**Tuning the mean nearest-neighbour distance of Mg4Te3Se (P-4m2) by biaxial strain in the (100) plane**

The question addressed is which biaxial strain in the (100) plane brings the mean nearest-neighbour distance of Mg4Te3Se (P-4m2) to 2.720 Å, within 0.001 Å. Answers are obtained from PBEsol calculations carried out in VASP 6.6.1. Within this study, a crystal can be evaluated at -0.75, 0, +0.75 and +1.5 % only.

At 0 %, the initial calculation yields 2.714 Å.

The result up to this point is too low. Given that stretching a crystal usually moves its atoms apart, the setting +1.5 % is examined next. It gives 2.725 Å.

A straight line through the last two results reaches the target at about +0.82 %. The nearest available setting, +0.75 %, gives 2.720 Å.

This is within the tolerance around the target, and no further runs are needed. The search required three runs in total.